The aim of this part was to find the pressure at which the lattice parameter a of KF (rock salt) reached 5.1809 Å, within 0.0200 Å. To answer this, calculations were run with PET-OMAD-S in UPET. The only settings at which runs could be carried out were 0, 3, 6 and 9 GPa.

At 0 GPa, the first calculation gave 5.3093 Å.

At this point the value was too high. From physics, pressure usually shortens the lattice parameters. Following this, 3 GPa was run next and gave 5.1736 Å.

This met the target of 5.1809 Å within the tolerance, so the search was complete.